### Finding the biaxial strain in the (11-20) plane at which SiC (P6_3mc) reaches a target volume per atom

Which biaxial strain in the (11-20) plane gives SiC (P6_3mc) a volume per atom of 10.52 Å³, to within 0.03 Å³? This is determined by calculations with PBEsol in GPAW 26.7.0. Runs are possible at -1.6, -0.8, 0, +0.8 and +1.6 % only.

Starting at 0 % gives 10.39 Å³. The result so far is too low, and stretching a crystal usually gives it more volume. This points to +0.8 %. Result: 10.53 Å³. That meets the target of 10.52 Å³. Search complete. Between the runs, an interpolation puts exactly 10.52 Å³ at about +0.743 %.